### Tuning the density of WGe2 (I4/mmm) by strain along [001] under uniaxial stress

The aim is to find the strain along [001] under uniaxial stress that gives WGe2 (I4/mmm) a density of 12.311 g/cm³, to within 0.010 g/cm³. Runs with PBEsol in GPAW settle the question. Runs are available only at the following settings: -1.5, -0.75, 0, +0.75 and +1.5 %.

Starting at 0 %, the calculation gives 12.201 g/cm³.

The value so far is too low. Since stretching a crystal usually lowers its density, the next setting to try is -1.5 %, and it gives 12.311 g/cm³. That is within the tolerance of the target, so the search ends after two runs in total.